Here it is shown how one of 12 crystals of space group P4/mmm can be found with a formation energy within 0.10 eV/atom of −1.65 eV/atom. Each calculation is made with r2SCAN in VASP and covers a single candidate. The mean atomic mass of each candidate is already known and is listed in the following table.

| candidate | mean atomic mass (u) |
|---|---|
| MgScNO | 24.82 |
| Ti2SnPb3O9 | 65.34 |
| CaZr2PbO6 | 52.57 |
| NbAl3Mo4 | 69.71 |
| NaAgSe | 69.94 |
| ScRuBi2O6 | 66.00 |
| GaIrRe6 | 172.40 |
| ScTaCd2O6 | 54.67 |
| BaSrZrHfO6 | 59.07 |
| Mn2Pd5Pt | 104.63 |
| Ba2TaOsO6 | 74.18 |
| SrYFe2O5 | 40.91 |

From earlier results it is known that, for crystals of space group P4/mmm, the formation energy is mostly higher when the mean atomic mass is higher. This rule, which is limited to crystals of space group P4/mmm, is followed here. First, SrYFe2O5 is calculated, and a value of −2.55 eV/atom is found. This result is too low, so a crystal with a higher mean atomic mass is chosen next: ScRuBi2O6, whose mean atomic mass is 66.00 u. It gives −1.59 eV/atom. Since the result is close enough to the target, −1.65 eV/atom, this crystal is taken as the answer.